The question is which of 10 crystals that contain bismuth has an effective electron mass of 0.268 mₑ, within 0.020 mₑ. We calculate the effective electron mass one candidate at a time, with PBEsol in GPAW.

From earlier calculations we already know the minimum direct gap of every candidate. They are collected here.

```
candidate,minimum direct gap (eV)
NaBiO3 (R-3),1.43
TiRuBi2O6 (R3),0.66
LiBiTe2 (R-3m),1.02
Na2NbBiO6 (R3),1.64
LuIn2BiO6 (P-3m1),1.91
Bi2TeO6 (R-3),2.79
NbZn2BiN4 (Pm),1.08
Al2BiSb (R3m),0.48
InBiF4 (Cmmm),1.69
BiSbS3 (C2),1.11
```

Earlier results for crystals that contain bismuth show that those with a larger minimum direct gap mostly have a larger effective electron mass, and this guides the choice.

1. For NbZn2BiN4, the first candidate, the effective electron mass is 0.616 mₑ.
2. The result exceeds the target. Next comes Al2BiSb, with a smaller minimum direct gap of 0.48 eV, and it gives 0.032 mₑ.
3. From a linear estimate based on the last two results, the target lies at a minimum direct gap of about 0.72 eV. The nearest remaining candidate, TiRuBi2O6 with 0.66 eV, gives 0.270 mₑ.

This is the crystal we were looking for, and the search ends here.